Here the search runs over 16 crystals that contain carbon: the aim is a shear modulus of 47.5 GPa, within 5.0 GPa, and each candidate is calculated on its own with PET-OMat-S in UPET 0.3.1. The formation energy of every candidate is known from earlier calculations and is listed here.

| candidate | formation energy (eV/atom) |
|---|---|
| Ta3NiC4 (Immm) | -0.176 |
| ZrHf5CN5 (Cm) | -1.704 |
| TaVC2 (I4_1/amd) | -0.519 |
| TiTa2VC4 (Pmmm) | -0.669 |
| W3SiC4 (P-43m) | 0.472 |
| Zr7HfC6N2 (C2/m) | -1.195 |
| HfTi4C2N3 (R3m) | -1.432 |
| TaMo3CN (Cm) | -0.287 |
| Hf4TiCrC2N4 (Amm2) | -1.307 |
| ZrHfC (Pmn2_1) | -0.646 |
| MgZr4AlC2 (P-6m2) | -0.604 |
| Zr2Hf2CN3 (P-6m2) | -1.223 |
| TaNbC (P2/m) | -0.571 |
| Hf2Ta3C5 (Immm) | -0.817 |
| Si5Ge5C2 (P3m1) | 0.387 |
| HfTi4CN4 (R3m) | -1.611 |

Looking at earlier results for crystals that contain carbon, a higher formation energy generally comes with a lower shear modulus. This trend, limited to crystals that contain carbon, shapes the search. First up is TiTa2VC4: its shear modulus comes out at 180.8 GPa. Too high, so we turn to a higher formation energy, choosing W3SiC4 (0.472 eV/atom), which gives 44.7 GPa. With 44.7 GPa, W3SiC4 hits the target of 47.5 GPa, after two runs in total.